For CaZrPd4P4 (C2/m), we look for the biaxial strain in the (100) plane that gives a density of 6.98 g/cm³, accepting a deviation of 0.01 g/cm³. The runs are done with VASP at the r2SCAN level. No settings other than -1, -0.5, 0, +0.5 and +1 % can be used for a run.

The starting point is 0 %, with a result of 7.04 g/cm³. Known from physics: stretching a crystal usually lowers its density. With the current value too high, the search moves to +1 % and obtains 6.98 g/cm³. The target is reached within the tolerance after two runs, and the search is complete.